The question here is which of 10 crystals that contain aluminium has a minimum direct gap of 1.344 eV, within 0.200 eV. The minimum direct gap is calculated with MS1 in VASP 6.6.1, one candidate at a time. The table below gives the mean atomic mass of every candidate, which is known beforehand.

```
candidate,structure,mean atomic mass (u)
LaAlSe3,R-3c,81
AlAuTe2,I-42d,120
Al2Ru,Fddd,52
AlGa2Ag3O6,C2/m,49
AlN,wurtzite,20
Al2GeSe,I-42d,51
Sc3AlInN5,R3m,35
Al6SbAs3P2,P3m1,48
LaAlO3,R-3c,43
Sc3AlN4,Cmmm,27
```

The choice is guided by what earlier results show for crystals that contain aluminium: where the mean atomic mass is higher, the minimum direct gap is mostly smaller.

The first candidate is AlN, whose minimum direct gap comes out at 4.814 eV. Since the result exceeds the target, the next choice is LaAlSe3, whose mean atomic mass of 81 u is higher. It yields 0.992 eV. The value lies below the target. The next candidate, Al2Ru, has a lower mean atomic mass of 52 u and yields 1.255 eV. The search therefore ends with this crystal.